Among 12 films with (11-20) faces, I looked for one with an ionisation energy of 5.941 eV (within 0.060 eV), calculating candidates one by one with AM05 in SIESTA 5.4.2.

The band gap of each candidate is known from earlier calculations and is listed below.

| candidate | crystal structure | film | band gap (eV) |
|---|---|---|---|
| SrMgTeSe(11-20) | R3m | 8.7 Å | 1.934 |
| HgCdTe2(11-20) | P3m1 | 4.6 Å | 2.277 |
| Cd3Hg3Te2Se4(11-20) | – | 7 Å, Se at the surface | 0.975 |
| RbLaO2(11-20) | R-3m | 5.6 Å | 1.967 |
| AlN(11-20) | wurtzite | 9.4 Å | 3.142 |
| CdHgTeSe(11-20) | R3m | 8.9 Å | 1.068 |
| CdSiP2(11-20) | – | 8 Å, P at the surface | 0.494 |
| GaIn2Sb3(11-20) | P3m1 | 4.5 Å | 1.150 |
| SbAs(11-20) | R3m | 10.1 Å | 0.218 |
| CsClO3(11-20) | R3m | 12.7 Å | 4.910 |
| Cd2SeS(11-20) | P3m1 | 6.3 Å | 2.084 |
| ZnCd2SeS2(11-20) | P3m1 | 8.3 Å | 1.976 |

For films with (11-20) faces, previous results indicate that the band gap and the ionisation energy tend to rise together: where the band gap is larger, the ionisation energy is mostly higher as well. This informs the order of candidates. For the first candidate, GaIn2Sb3(11-20), the ionisation energy comes out as 4.690 eV. Since the result is below the target, I chose a crystal with a larger band gap, namely AlN(11-20) (3.142 eV), which gave 5.897 eV. This crystal is therefore the one that was sought.